The question in this part is which of 14 crystals of space group R-3m has a transverse speed of sound of 2.186 km/s, within 0.100 km/s, where the transverse speed of sound is calculated for one candidate at a time with PBEsol in VASP 6.6.1.

The following table summarises the mean nearest-neighbour distance of each candidate as known from earlier calculations.

```
candidate   mean nearest-neighbour distance (Å)
Sr2PCl                                    3.020
Ca3La3CdPb                                3.477
ZrTaC2                                    2.254
ZnSiN2                                    1.986
NaMoO2                                    2.163
Sc2Al2GaN5                                2.115
Mg3ZnSe4                                  2.692
Pb5TeSe4                                  3.069
Mg2Ni3N                                   2.306
Lu2ZrB6                                   2.075
SrMgTe2                                   3.070
V2AlC                                     2.188
Na4HgAs2                                  2.773
InBiTe2                                   3.170
```

Since earlier results for crystals of space group R-3m show that a larger mean nearest-neighbour distance generally comes with a lower transverse speed of sound, this was used as a guide in the search.

Starting with Mg2Ni3N, the transverse speed of sound comes out as 3.104 km/s. The value is above the target, so the search moves to a candidate with a larger mean nearest-neighbour distance. This is Mg3ZnSe4, whose mean nearest-neighbour distance is 2.692 Å, and it gives 2.934 km/s. As this is too high, a crystal with a larger mean nearest-neighbour distance was needed, so Sr2PCl (mean nearest-neighbour distance of 3.020 Å) came next and gave 2.459 km/s. A linear estimate from the last two results places the target near a mean nearest-neighbour distance of 3.209 Å. Among the candidates left, InBiTe2 is closest at 3.170 Å, and its result is 1.747 km/s. Drawing a straight line through the last two results, the target would be reached at a mean nearest-neighbour distance of about 3.078 Å, so the nearest remaining candidate, SrMgTe2 (3.070 Å), was calculated next and gives 2.153 km/s. This meets the target of 2.186 km/s within the tolerance, so the search ends with this crystal after five runs.